Here we search for the pressure that gives Mg2SiO4 (I4/mmm) a lattice parameter c of 10.75 Å, within 0.01 Å, using PBE in SIESTA 5.4.2. Keep in mind that runs can be done at 0, 2.5, 5 and 10 GPa and nowhere in between.

A first run at 0 GPa gives 10.82 Å. The current value is too high. Since pressure usually shortens the lattice parameters, we choose 5 GPa, and the result is 10.75 Å. That is close enough to 10.75 Å, so we stop.